At which pressure would the density of GaAs (zinc blende) come to 5.753 g/cm³, within 0.030 g/cm³? We answered this with PET-OMat-S+D3(BJ) runs in UPET. Runs were possible only at 0, 2, 4, 6 and 8 GPa.

A first run at 0 GPa gave 5.229 g/cm³. The value was too low. Since pressure raises the density, the next run used 2 GPa, which gave 5.380 g/cm³.

The previous step fell short, so 4 GPa, further along, came next. It gave 5.518 g/cm³. A linear estimate from the last two runs put the target near 7.4 GPa, so we ran at 8 GPa, the closest setting available. It gave 5.761 g/cm³. This was within the tolerance, and the search ended after four runs.